Here the question is which of 9 crystals of space group P-3m1 reaches a degree of spin polarisation near the Fermi level of 43.4 %, within 2.0 %. The candidates are calculated with PW91 in FLEUR, one at a time. The crystal structures were relaxed beforehand with PBEsol, a different method from the one used for these values.

For each candidate we already know the mean atomic mass, as the following table shows.

| candidate | mean atomic mass (u) |
|---|---|
| Nd2Se3 | 105.08 |
| Co2Pd | 74.76 |
| Co2W | 100.57 |
| Ni2Pd | 74.60 |
| NbMnAs2 | 74.42 |
| LuScMn2O6 | 42.58 |
| CoCuPd | 76.30 |
| Co2Ru | 72.98 |
| FeCo2 | 57.90 |

For crystals of space group P-3m1, a higher mean atomic mass has mostly gone together with a higher degree of spin polarisation near the Fermi level in earlier results. We use this to decide which candidate to try.

The first candidate is LuScMn2O6, with a degree of spin polarisation near the Fermi level of 21.5 %. That is too low, so the next candidate should have a higher mean atomic mass: FeCo2, at 57.90 u. It gives 44.4 %. That is close enough to 43.4 %, and the search ends with this crystal.